## Selection from crystals of space group P-4m2 for a given minimum optical phonon frequency

14 crystals of space group P-4m2 are candidates. Target minimum optical phonon frequency: 49 cm⁻¹, within 9 cm⁻¹. Each is calculated in turn with PBE in VASP. From earlier calculations, the candidates have the following bulk moduli.

```
candidate,bulk modulus (GPa)
AlBSb2,65.62
Al4BiSb3,46.80
Ge2SnPb,39.84
Al4Sb3As,53.06
GaAlN2,182.35
AlBAs2,88.90
Ge3C,89.94
HgCdSe2,43.56
AlBN2,257.51
HfSiC2,167.02
SiGe2Sn,57.17
AlBP2,109.88
CdPbAs2,42.30
Na2LiInP2,37.74
```

In earlier results for crystals of space group P-4m2, the minimum optical phonon frequency is mostly higher when the bulk modulus is higher. This is used to pick candidates.

Al4Sb3As first: 59 cm⁻¹. This is too high, so a crystal with a lower bulk modulus is taken next: Al4BiSb3, whose bulk modulus is 46.80 GPa. It gives 43 cm⁻¹. This crystal meets the target of 49 cm⁻¹ within tolerance. Search ends.